Among 14 crystals that contain zinc, the question is which has a maximum zone-centre phonon frequency without LO shift of 215 cm⁻¹, within 10 cm⁻¹. To answer it, candidates are calculated in turn with PET-OMAD-S in UPET. For all candidates the mean atomic mass is known beforehand. The table below gives it.

| candidate | structure | mean atomic mass (u) |
|---|---|---|
| Zn3TeSeS | Imm2 | 72.5 |
| Zn2GaAgS4 | Pmn2_1 | 54.6 |
| ZnH4SeN2 | P2_1 | 22.0 |
| LuZnSn | half-Heusler | 119.7 |
| ZnHgO2 | R3m | 74.5 |
| ZnInAsTe | R3m | 95.7 |
| Zn4HgTe5 | R3m | 110.0 |
| ZnCd4Se3S2 | Imm2 | 81.6 |
| ZnPtTeSe | P4/mmm | 116.8 |
| MgZnHgTe3 | P3m1 | 112.2 |
| MgZnCdTe3 | P6_3mc | 97.5 |
| Zn2TeSe | R3m | 84.3 |
| ZnSnP2 | I-42d | 61.5 |
| ZnGeP2 | I-42d | 50.0 |

Earlier data on crystals that contain zinc show a tendency that helps here. Those with a higher mean atomic mass mostly have a lower maximum zone-centre phonon frequency without LO shift, and the next candidate is chosen accordingly.

1. The first candidate is ZnSnP2, with a maximum zone-centre phonon frequency without LO shift of 346 cm⁻¹.
2. The value is too high. A higher mean atomic mass should help, so Zn3TeSeS (72.5 u) is next. Its result is 277 cm⁻¹.
3. A straight line through the last two results puts the target at a mean atomic mass of about 82.4 u. Of the candidates left, ZnCd4Se3S2 comes nearest (81.6 u), and it gives 301 cm⁻¹.
4. With ZnCd4Se3S2 the value moved away from the target. The mean atomic mass is a useful guide but not a complete one, so we continue. Since the result lies above the target, we turn to a crystal with a higher mean atomic mass. This is ZnInAsTe, at 95.7 u, and it gives 223 cm⁻¹.

This crystal meets the target of 215 cm⁻¹, and the search stops after four runs.